The search covers 13 crystals of space group Pm-3m that contain oxygen and seeks a transverse speed of sound of 2.82 km/s, within 0.08 km/s. Each step is one PBE calculation in VASP. The mean atomic mass of each candidate is already known:

```
candidate  mean atomic mass (u)
Ca4SO3                     30.0
Ba3EuO4                    78.5
SrCo3O4                    41.1
CeZr3O8                    45.1
Ba4SeO3                    84.5
Zn3CdO4                    46.6
MgZn3O4                    35.6
Ca3ZnO4                    31.2
Sr3SnO                     79.5
Yb3SnO                    130.8
ZnCd3O4                    58.3
BaEu3O4                    82.2
Ba3CdO4                    73.5
```

For crystals of space group Pm-3m that contain oxygen, a higher mean atomic mass has mostly gone with a lower transverse speed of sound in earlier results, and the choice follows this. First candidate: Ba3EuO4, with 2.60 km/s. To raise the result, the next crystal has a lower mean atomic mass: Ba3CdO4, 73.5 u, giving 2.44 km/s. Against the rule of thumb, the result for Ba3CdO4 lies further from the target. Mean atomic mass alone does not decide the outcome, and the search goes on. To raise the result, the next crystal has a lower mean atomic mass: Zn3CdO4, 46.6 u, giving 2.81 km/s. That is the crystal we were looking for, found after three runs.